Crystals that contain zinc: which one has the wanted effective electron mass

The target is an effective electron mass of 0.41 mₑ, with a tolerance of 0.01 mₑ. There are 10 crystals that contain zinc to choose from. Each effective electron mass comes from a WC calculation in SIESTA. Earlier calculations give the minimum direct gap for every candidate. They are listed here.

```
candidate,structure,minimum direct gap (eV)
Hf2ZnCdO6,R3,3.546
Zn3GaInO6,R3m,1.095
Mg5ZnS6,C2/m,2.207
MgZnCdS3,P3m1,1.785
Zn2TeSe,R3m,0.540
HfZn2SiO6,R3,3.505
MgZnCdSe3,P3m1,1.140
Zn5Se4S,R3m,1.428
Zn3HgSe2S2,Amm2,0.822
MgZnSe2,Pmn2_1,1.887
```

Among crystals that contain zinc, a larger minimum direct gap usually goes with a larger effective electron mass. The search uses this to pick the next candidate.

First, Zn3GaInO6 is calculated. It gives 0.18 mₑ.

The value falls short of the target. The search moves to a larger minimum direct gap. HfZn2SiO6 has 3.505 eV and gives 0.35 mₑ.

This lies below the target. Next is Hf2ZnCdO6, whose minimum direct gap is larger, at 3.546 eV. Its result is 0.41 mₑ.

The result is within the tolerance of the target. This crystal is the answer, found after three runs.